Here the search is over 11 point defects in crystals that contain phosphorus for a gap between filled and empty levels of 1.1 eV, allowing 0.1 eV. The calculations are done one at a time with HISS in the unnamed plane-wave code.

Here is the change in volume per atom for each candidate, taken from earlier calculations:

```
candidate    crystal structure                      defect  change in volume (%)
Ga7SbAs3P3                Imm2  Fe-doped, cell of 28 atoms                   0.4
Ga3B4P7                  I-4m2                    12.5% Al                   4.3
Mg2InPN4                Pmn2_1  Hg-doped, cell of 64 atoms                   0.6
Ca3Zn2Cu2P4              P-3m1  Sb-doped, cell of 33 atoms                   2.7
AlGaPN                  Pmn2_1                    12.5% Mn                  -0.3
AlP                zinc blende                    12.5% Br                   3.9
Cu3PSe4                  I-42m  Mo-doped, cell of 40 atoms                   1.0
In4CdP4S                   R3m  Ge-doped, cell of 40 atoms                  -0.5
In7As4P3                    R3  Si-doped, cell of 28 atoms                   0.6
Na3InP2O8                 C2/m   N-doped, cell of 42 atoms                   0.8
MgSnAsP             I2_12_12_1  Ge-doped, cell of 32 atoms                   0.5
```

Earlier results for point defects in crystals that contain phosphorus suggest that a larger change in volume per atom usually goes with a larger gap between filled and empty levels, and we use that to guide the choice. Starting with Ge-doped In4CdP4S, the calculated gap between filled and empty levels is 0.0 eV. The value is below the target. A crystal with a larger change in volume per atom is needed, so I took Mo-doped Cu3PSe4 (change in volume per atom of 1.0 %), and it gives 1.1 eV. This crystal matches the target within tolerance, which ends the search.